Looking for a minimum optical phonon frequency of 54.5 cm⁻¹ within 2.0 cm⁻¹ among 10 crystals of space group R3m, calculating one candidate at a time with PBE+D3(BJ) in VASP 6.6.1.

For a start, here is the volume per atom of each candidate from earlier calculations.

```
candidate  volume per atom (Å³)
TaBiC2                     18.5
LiSbNF                     14.2
Mg2AsI                     30.6
InSe                       29.3
InS                        26.2
InTe                       35.2
ZrSeS                      22.9
GaSe                       24.4
BiSbTe3                    32.5
VSbC2                      16.0
```

Earlier results for crystals of space group R3m show that those with a larger volume per atom mostly have a lower minimum optical phonon frequency, which helps pick the next candidate. We started with TaBiC2. Its minimum optical phonon frequency comes out at 60.7 cm⁻¹. Too high, so we chose GaSe, with a larger volume per atom of 24.4 Å³. It gives 53.6 cm⁻¹. This one fits 54.5 cm⁻¹ within the tolerance, so the search ends here after two runs.